## A prescribed strain normal to the plane for AlGa7As5P3 (Pm) and the biaxial strain in the (001) plane required to reach it

For AlGa7As5P3 (Pm), the biaxial strain in the (001) plane is sought at which the strain normal to the plane amounts to 0.763 %, with a tolerance of 0.100 %. Calculations with PET-OMAD-S in UPET 0.3.1 serve to find it. The settings open to calculation are restricted to -2, -1, +1 and +2 %.

A first calculation is made at +1 %, giving -0.493 %. The value obtained so far is too low. Since a crystal that is stretched in a plane usually gets thinner across it, the next run is made at -2 %, which gives 1.047 %. A straight line through the last two runs reaches the target at about -1.4 %. The nearest available setting is -1 %, which gives 0.516 %. The search ends without a setting that satisfies the tolerance. The target of 0.763 % is enclosed by the results for -2 % and -1 %, two neighbouring settings, and the smaller deviation is found at -1 %, where the value is 0.516 %. Linear interpolation places the target at about -1.5 %.